For PbSe (rock salt), where does the density hit 6.93 g/cm³, to within 0.05 g/cm³, as we vary the share of Pb replaced by Cd? We find out with optB88-vdW in CP2K. Keep in mind, though, that runs are possible at 0, 25, 50, 75 and 100 % and nowhere in between.

First we try 100 %. That gives 6.63 g/cm³.
An extreme setting was tried first, and its value is too low. The search therefore moves to the remaining side, starting with 50 %, which yields 7.18 g/cm³.
From the last two runs, a straight line suggests about 73 %. So 75 % is next, being the nearest we have, and it comes out at 6.94 g/cm³.
That is within the tolerance of the target, so the search stops here.